Among 12 point defects in crystals that contain yttrium, the one with a defect formation energy of 3.074 eV is to be found, to within 0.200 eV. The candidates are calculated one at a time in UPET with PET-OMat-S.

For each candidate, the outward shift of the neighbours has been calculated before. The values are as follows.

| candidate | crystal structure | defect | mean outward shift of neighbours (Å) |
|---|---|---|---|
| YAl2N3 | Cmc2_1 | N vacancy (5-fold site), cell of 35 atoms | -0.1 |
| YGa2 | P6/mmm | Y vacancy, cell of 23 atoms | 0.0 |
| YNiSb | half-Heusler | Sb vacancy, cell of 23 atoms | 0.1 |
| Li3YBi2 | P-3m1 | Y vacancy, cell of 35 atoms | -0.1 |
| YMo4N5 | P4/mmm | N vacancy (4-fold site), cell of 29 atoms | -0.2 |
| YScTa2O8 | P2 | Ta vacancy (site 1 of 2), cell of 23 atoms | 0.4 |
| Y2ScAlN4 | R3m | N vacancy (site 1 of 8), cell of 47 atoms | 0.1 |
| YClO | P4/nmm | Cl vacancy, cell of 23 atoms | -0.1 |
| YNiBi | I-4m2 | Y vacancy, +2% biaxial strain in the (001) plane, cell of 23 atoms | 0.0 |
| YAlPd | P-62m | Pd vacancy (next to 3 Al and 6 Y), cell of 26 atoms | 0.0 |
| Y2Sc3N5 | R-3m | Y vacancy, cell of 29 atoms | 0.2 |
| Y3AlGaN5 | Cm | Y vacancy (site 3 of 3), cell of 29 atoms | 0.2 |

In earlier results for point defects in crystals that contain yttrium, crystals with a larger outward shift of the neighbours mostly showed a higher defect formation energy. Candidates are therefore picked with this trend in mind.

1. To begin with, the defect formation energy of the Y vacancy in Y3AlGaN5 is calculated. It is 7.353 eV.
2. This result is too high, so a crystal with a smaller outward shift of the neighbours is chosen next: the Y vacancy in YGa2, whose outward shift of the neighbours is 0.0 Å. It gives 3.140 eV.

The target, 3.074 eV, is met within the tolerance, so the search ends with this crystal after two runs.